Which of the crystals of space group P4/mmm has the volume per atom we are after?

In this example we search 13 crystals of space group P4/mmm for one with a volume per atom of 8.94 Å³, within 0.60 Å³. Each candidate's volume per atom is calculated in turn with r2SCAN in VASP 6.6.1.

The table below lists the mean atomic mass of each candidate, which is already known.

<table>
<tr><th>candidate</th><th>mean atomic mass (u)</th></tr>
<tr><td>RuW</td><td>142.5</td></tr>
<tr><td>PbP</td><td>119.1</td></tr>
<tr><td>AuRh</td><td>149.9</td></tr>
<tr><td>Hg3SnTe2S2</td><td>130.0</td></tr>
<tr><td>MnFe2PdPt2</td><td>110.5</td></tr>
<tr><td>BaSrO4</td><td>48.2</td></tr>
<tr><td>RhRu</td><td>102.0</td></tr>
<tr><td>PtW2Ge5</td><td>115.7</td></tr>
<tr><td>LaLu2YO6</td><td>67.4</td></tr>
<tr><td>TiNb4Ru5</td><td>92.5</td></tr>
<tr><td>AlTlAs2</td><td>95.3</td></tr>
<tr><td>V2CN</td><td>32.0</td></tr>
<tr><td>MgCuO2</td><td>30.0</td></tr>
</table>

In earlier results for crystals of space group P4/mmm, the mean atomic mass and the volume per atom mostly rise together, with a higher mean atomic mass going with a larger volume per atom. This tells us which candidate to pick.

The search starts with LaLu2YO6, for which we obtain 14.85 Å³.

Since the value is too high, we look for a lower mean atomic mass. MgCuO2 has 30.0 u, and its result is 9.20 Å³.

This lies within the tolerance, so we have found our crystal after two runs.